The task is to find the biaxial strain in the (0001) plane at which Si (R-3) has a maximum zone-centre phonon frequency without LO shift of 484.0 cm⁻¹, to within 2.0 cm⁻¹. The answer is sought through SCC-DFTB calculations in DFTB+ 25.1. Results can be obtained at -2, -1, 0, +1 and +2 % and at no other setting.

The first calculation, at +1 %, yields 476.4 cm⁻¹.

The value falls short of the target. As one run does not reveal the direction, -1 % is tried next, giving 492.2 cm⁻¹.

Drawing a straight line through the two latest results gives roughly 0.0 %. The run is made at 0 %, the nearest available, and returns 484.5 cm⁻¹.

That result lies within the tolerance, and the search is complete.